Using RPBE+D3 in VASP, I calculate the density of 10 crystals that contain tin one at a time until one gives 7.5 g/cm³ within 0.1 g/cm³.

The table gives the known mean atomic mass of each candidate.

| candidate | mean atomic mass (u) |
|---|---|
| MgCu4Sn (F-43m) | 66 |
| ZnCdSn2O6 (R3) | 51 |
| BaSnO3 (cubic perovskite) | 61 |
| SrSnP (P4/nmm) | 79 |
| MgSnO2 (P4mm) | 44 |
| SnO2 (C222_1) | 50 |
| SnO2 (rutile) | 50 |
| Si2GeSnO8 (P1) | 31 |
| MgSnP (P4/nmm) | 58 |
| SnO2 (P6_222) | 50 |

My choice was guided by earlier results for crystals that contain tin. In these, a higher mean atomic mass mostly comes with a higher density. My first calculation is for SnO2 (P6_222) and gives 3.6 g/cm³. That is too low, so I take a crystal with a higher mean atomic mass next: MgCu4Sn, with 66 u. It gives 7.6 g/cm³. This crystal meets the target of 7.5 g/cm³, which ends the search.